At which biaxial strain in the (001) plane does the minimum direct gap of Li2TiSiO5 (P4/nmm) reach 4.14 eV, within 0.01 eV? r2SCAN calculations in VASP answer this. Calculations are available only at the following settings: -0.75, 0, +0.75 and +1.5 %.

At +0.75 %, the first run yields 4.10 eV.

This is too low, and one run does not show which way to go. A second run at 0 % gives 4.14 eV. The value falls inside the tolerance around the target, 4.14 eV, and the search ends.